Determination of the biaxial strain in the (010) plane that yields a prescribed volume per atom in Ni4SiGe3 (Pm)

A sequence of runs with PBEsol in VASP is carried out to identify the biaxial strain in the (010) plane at which the volume per atom of Ni4SiGe3 (Pm) equals 12.67 Å³ within 0.01 Å³. The settings considered here are restricted to -2.25, -1.5, -0.75 and 0 %.

A first calculation at 0 % gives 12.80 Å³. It is known that stretching a crystal usually gives it more volume. With the current value too high, the calculation was therefore repeated at -0.75 %, which yielded 12.73 Å³.

From a straight line through the two most recent results, the target is expected at about -1.39 %. The run is made at -1.5 %, the nearest available setting, and gives 12.67 Å³. With this value, the target of 12.67 Å³ is met within the tolerance, so the search was ended after three runs.